Finding the pressure that gives NbP (I4_1md) its target volume per atom

This memo tracks a search: for NbP (I4_1md), what pressure brings the volume per atom to 15.910 Å³ within 0.030 Å³? Each run uses PBE in CP2K. The settings available for runs are 0, 2, 4 and 6 GPa, and only those.

Our first run is at 2 GPa. It comes out at 15.971 Å³.

So far the result is too high. We know that pressure lowers the volume per atom, so that points to 6 GPa as the next setting. It gives 15.654 Å³.

The target lies between the results at 2 GPa and 6 GPa, so the next run is at 4 GPa, in between. It gives 15.807 Å³.

This one does not converge on a setting. The target, 15.910 Å³, lies between what 2 GPa and 4 GPa give, and both are outside the tolerance. 2 GPa comes closest with 15.971 Å³. Linear interpolation suggests about 2.7 GPa would hit it.

The table below lists every run from this memo in the order it was carried out.

```
pressure (GPa)  volume per atom (Å³)
2                             15.971
6                             15.654
4                             15.807
```